**A screen of crystals that contain oxygen for a chosen electronic permittivity**

We screened 13 crystals that contain oxygen for an electronic permittivity of 6.713, within 0.100, by calculating one candidate at a time with PBE in VASP.

The following table lists the candidates together with their band gap, taken from earlier calculations.

<table>
<tr><th>candidate</th><th>band gap (eV)</th></tr>
<tr><td>GeSiO3 (Amm2)</td><td>2.781</td></tr>
<tr><td>NaClO4 (Cmcm)</td><td>5.439</td></tr>
<tr><td>TiBe2GeO6 (R3)</td><td>3.045</td></tr>
<tr><td>SiGeSnO6 (P1)</td><td>2.859</td></tr>
<tr><td>LiTiSnSbO6 (R3)</td><td>1.741</td></tr>
<tr><td>Li2AlGaO4 (C2/m)</td><td>4.512</td></tr>
<tr><td>BaTiSnPbO6 (F-43m)</td><td>2.719</td></tr>
<tr><td>SiGe3O8 (C2/m)</td><td>1.887</td></tr>
<tr><td>TiSi3O8 (Immm)</td><td>1.732</td></tr>
<tr><td>SrHfTiSnO6 (F-43m)</td><td>2.364</td></tr>
<tr><td>MgZn2WO6 (I4/m)</td><td>1.571</td></tr>
<tr><td>HfO2 (P2_1/c)</td><td>3.998</td></tr>
<tr><td>KScTi2O6 (P4/mmm)</td><td>1.373</td></tr>
</table>

Among crystals that contain oxygen, a larger band gap had mostly gone with a lower electronic permittivity in earlier results, and this was used to select the next candidate. We began with HfO2, which gave 4.805. The result fell short of the target, so a candidate with a smaller band gap was calculated next. For SrHfTiSnO6, with 2.364 eV, the result was 6.678. The search among crystals ended here, as this candidate matched the target within the tolerance.